Calculations with PBEsol in VASP are used to find the share of Y replaced by Lu that brings the band gap of YPtSb (half-Heusler) to 0.253 eV, within 0.020 eV. Calculations are available only at the following settings: 0, 25, 50 and 100 %.

A first run is made at 50 %. It gives 0.154 eV. The value is too low. With only one run the direction is unknown, so a second run follows at 0 %, giving 0.359 eV. A straight line through the last two runs reaches the target at about 26 %. The nearest available setting, 25 %, gives 0.252 eV. The result meets the target of 0.253 eV within the tolerance, so no further run is needed. The search took three runs.